This section describes a search for the biaxial strain in the (001) plane that brings the mean nearest-neighbour distance of Fe3CoNi2 (C2/m) to 2.43 Å, within a tolerance of 0.01 Å. All runs used EAM in LAMMPS. Only the settings 0, +1, +2 and +3 % are accessible in these calculations.

Starting at +2 %, we obtain 2.46 Å.

This is too high, and a single run does not show in which direction to move, so a second run was made at +3 %. It gives 2.43 Å.

This is within the tolerance of the target, and the search ends here.